We want the biaxial strain in the (001) plane at which Si7C (P-43m) has a mean nearest-neighbour distance of 2.0934 Å, within 0.0020 Å. The calculations for this are done with PBEsol in ABINIT. For this question, the runs are limited to -4.5, -3, -1.5 and 0 %. Other settings cannot be computed here.

Our first run is at 0 %. It gives 2.1204 Å.

Our result is too high, so we need to move the setting. We know that stretching a crystal usually moves its atoms apart. That points us to -3 %, which gives 2.0935 Å.

That is close enough to the target of 2.0934 Å, so the search stops here after two runs.